We looked for a crystal among 13 crystals that contain aluminium whose minimum direct gap is 1.390 eV, with a tolerance of 0.060 eV. Each candidate was calculated in turn with PBEsol in VASP 6.6.1.

Here are the mean nearest-neighbour distances of all the candidates, as found in earlier calculations.

| candidate | structure | mean nearest-neighbour distance (Å) |
|---|---|---|
| La2AlBO6 | P4/mmm | 1.9123 |
| Al2InP2N | Imm2 | 2.0972 |
| Al2PbTe4 | I422 | 2.7498 |
| Al2Ga3As5 | I-4m2 | 2.4546 |
| Sc2Al2InN5 | Immm | 2.1188 |
| Al5Sb3Te3 | Pmm2 | 2.6281 |
| CdAl2O4 | Imma | 1.8886 |
| ScAl3In4N8 | Pm | 1.9870 |
| AlIn2Sb2P | I-4m2 | 2.6280 |
| Al4GaAs3P2 | I-4m2 | 2.4148 |
| YAlSe3 | Imma | 2.5897 |
| CaAlTlN2 | Cm | 2.1778 |
| AlGa2N3 | Immm | 2.0661 |

Our choice was guided by earlier results for crystals that contain aluminium, where those with a larger mean nearest-neighbour distance mostly have a smaller minimum direct gap.

First we calculated YAlSe3: 0.584 eV. This is too low, so next we tried a crystal with a smaller mean nearest-neighbour distance: CaAlTlN2, whose mean nearest-neighbour distance is 2.1778 Å. It gives 1.475 eV. The result is too high. Al4GaAs3P2, with a mean nearest-neighbour distance of 2.4148 Å, is a candidate with a larger mean nearest-neighbour distance, and it gives 1.427 eV. This matches 1.390 eV within the tolerance, so the search is over.